# Matching the lattice parameter b of NiPt3Si3Ge (Pm) to a goal through the pressure

We want to find the pressure at which NiPt3Si3Ge (Pm) has a lattice parameter b of 3.53 Å, give or take 0.01 Å. To find it, we run PET-OMat-S calculations in UPET. The available settings are limited to 0, 4, 8, 12 and 16 GPa.

We start at 4 GPa and get 3.55 Å.

Our current value is too high, and pressure usually shortens the lattice parameters. The search therefore moves to 8 GPa, which gives 3.53 Å. The result falls within the tolerance, so the search is finished after two runs.